**Picking from crystals of the CsCl type the crystal closest to a target maximum zone-centre phonon frequency without LO shift**

Target: a maximum zone-centre phonon frequency without LO shift of 302 cm⁻¹, give or take 7 cm⁻¹. Candidates: 11 crystals of the CsCl type. Method: PBEsol in VASP, one crystal per run.

Earlier calculations give the bulk modulus for each candidate, as follows.

<table>
<tr><th>candidate</th><th>bulk modulus (GPa)</th></tr>
<tr><td>LuZn</td><td>75.2</td></tr>
<tr><td>AuPd</td><td>185.3</td></tr>
<tr><td>MgHg</td><td>56.2</td></tr>
<tr><td>VMo</td><td>244.0</td></tr>
<tr><td>YAu</td><td>96.3</td></tr>
<tr><td>NiCu</td><td>193.2</td></tr>
<tr><td>ScAu</td><td>117.3</td></tr>
<tr><td>AlNi</td><td>172.8</td></tr>
<tr><td>GdZn</td><td>61.7</td></tr>
<tr><td>GdMg</td><td>40.4</td></tr>
<tr><td>AlFe</td><td>190.7</td></tr>
</table>

For crystals of the CsCl type, earlier results point one way: a higher bulk modulus mostly comes with a higher maximum zone-centre phonon frequency without LO shift. The choice of candidate follows this.

1. We start with GdZn, which gives 135 cm⁻¹.
2. Too low, so we go to a higher bulk modulus: NiCu (193.2 GPa), which gives 274 cm⁻¹.
3. On a straight line through the last two points, the target needs a bulk modulus of roughly 219.7 GPa. Nearest among those left: VMo, at 244.0 GPa. It gives 301 cm⁻¹.

That settles it. This crystal is the one looked for.